### Finding the biaxial strain in the (001) plane that gives Sn4TeSe2S5 (Cm) the wanted minimum direct gap

At which biaxial strain in the (001) plane does the minimum direct gap of Sn4TeSe2S5 (Cm) reach 0.51 eV, within 0.01 eV? I answer this question with rSCAN calculations in VASP. For the structures themselves I relied on a prior relaxation with r2SCAN. For this question, I am limited to 0, +0.75, +1.5 and +2.25 %.

The first run, at 0 %, gives 0.35 eV. The first run sat at one end of the available settings and fell short. That leaves me settings on one side only. The next is +1.5 %, and it gives 0.47 eV. The linear estimate from the last two runs puts the target at about +2.00 %. The nearest setting I can use is +2.25 %, and there I get 0.51 eV. With this I have reached 0.51 eV within the tolerance, after three runs in all.